## Which pressure gives the wanted density for Bi2AsSeCl (I-4m2)

Target: a density of 7.37 g/cm³ for Bi2AsSeCl (I-4m2), within 0.01 g/cm³. The setting to vary is the pressure. All runs use PET-OMat-S in UPET. Only 0, 0.5, 1 and 2 GPa can be used. Other settings are not available for runs.

The first run is at 0 GPa. It gives 7.09 g/cm³. So far the result is too low. Since pressure raises the density, the search moves to 0.5 GPa. That run gives 7.17 g/cm³. The last two runs suggest, on a straight line, a setting of about 1.75 GPa. The nearest available one is 2 GPa. At 2 GPa, the value is 7.38 g/cm³. The target is met. The search ends here, after three runs.

This table repeats each run described above. The rows keep the original order.

| pressure (GPa) | density (g/cm³) |
|---|---|
| 0 | 7.09 |
| 0.5 | 7.17 |
| 2 | 7.38 |